Sought here is the biaxial strain in the (001) plane that gives BiSbTe2Se (Cm) a band gap of 1.117 eV within 0.010 eV. The values come from r2SCAN0 in VASP. Geometries come from an earlier relaxation with PBE+D3(BJ). At settings other than -2, -1, 0, +1 and +2 %, no runs can be done.

With 0 % as the starting point, the value is 1.175 eV. Since the value is too high and a single run cannot tell the direction, −1 % is tried next, giving 1.112 eV. This falls within the tolerance, so the search for 1.117 eV ends with two runs.